For Hf3TiO8 (P-4m2), the pressure is adjusted until the lattice parameter a comes to 3.5307 Å, within 0.0030 Å. The lattice parameter a is calculated with PET-OMat-S in UPET 0.3.1. Runs are available only at 0, 4, 8, 12 and 16 GPa.

Starting at 0 GPa, the calculation gives 3.5478 Å. So far the result is too high. Because pressure usually shortens the lattice parameters, the search moved to 8 GPa. That run gave 3.5121 Å. A straight line through the last two runs reaches the target at about 3.8 GPa. The nearest available setting is 4 GPa. It gives 3.5291 Å. No further runs are needed. The tolerance is met.